**Finding the pressure at which Ti3SiC2 (P6_3/mmc) reaches a given lattice parameter a**

At which pressure does Ti3SiC2 (P6_3/mmc) have a lattice parameter a of 3.0661 Å, within 0.0020 Å? The calculations below, done with r2SCAN in VASP 6.6.1, answer this. Runs are possible only at 0, 1.5, 3 and 6 GPa.

The first setting is 0 GPa. The result is 3.0709 Å.

The value so far is too high. Since pressure usually shortens the lattice parameters, the next run was 1.5 GPa, which gave 3.0630 Å.

The search ends without a setting inside the tolerance. 0 GPa and 1.5 GPa are neighbours, and 3.0661 Å falls between their results, yet both miss it. 1.5 GPa comes closest with 3.0630 Å. Interpolating linearly between the two gives about 0.9 GPa for 3.0661 Å.